At which pressure would the lattice parameter c of Sn2Se3S (P-3m1) come to 24.117 Å, within 0.070 Å? This was determined by MACE-MPA-0+D3(BJ) calculations in MACE. The set of settings at which runs could be made was restricted to 0, 0.5, 1 and 1.5 GPa.

The first run, at 0 GPa, gave 24.309 Å.

At this point the result was too high. It is known that pressure usually shortens the lattice parameters. The search therefore moved to 0.5 GPa, which gave 23.954 Å. The target of 24.117 Å fell between the results of 0 GPa and 0.5 GPa, two neighbouring settings, and neither result was within the tolerance. The search therefore ended without a match. Of the two, 0.5 GPa came closest, with 23.954 Å. Interpolating linearly between the two results gave an estimate of about 0.27 GPa for the target.